# Search over biaxial strain in the (001) plane for a target volume per atom in ZrSi2 (Cmcm)

Below, the biaxial strain in the (001) plane is varied for ZrSi2 (Cmcm) until its volume per atom lies within 0.040 Å³ of 17.672 Å³. The calculations were done in the unnamed plane-wave code with PBE. Keep in mind that runs exist for 0, +1.2, +2.4 and +3.6 % only.

The first run, at 0 %, gives 16.802 Å³. The value so far is too low. Since stretching a crystal usually gives it more volume, the next run moves to +2.4 %, which gives 17.398 Å³. A linear estimate from the last two runs puts the target near +3.5 %. We use the closest available setting, +3.6 %, and get 17.694 Å³. With this result the target of 17.672 Å³ is met, and the search ends.